The share of Mg replaced by Zn that gives MgCN2 (R-3m) a chosen lattice parameter c

At which share of Mg replaced by Zn does MgCN2 (R-3m) have a lattice parameter c of 14.0021 Å, to within 0.0080 Å? We address this with LDA calculations in VASP. Only the settings 0, 25, 50 and 75 % were available for the runs.

We begin at 0 %. The result is 14.0803 Å. Since the first setting lies at one end of the range, a result that is too high leaves only one side open. The search moves to 25 %. This run gives 14.0548 Å. Fitting a straight line to the last two runs points to about 77 %. We take 75 % as the nearest option. The result is 13.9795 Å. The last two runs suggest, on a straight line, a setting of about 60 %. The closest available choice is 50 %, which gives 14.0218 Å. No setting meets the target of 14.0021 Å. The neighbouring settings 50 % and 75 % give results on either side of it, but neither lies within the tolerance. The closer of the two is 50 %, with 14.0218 Å. A straight line between the two results reaches the target at about 62 %.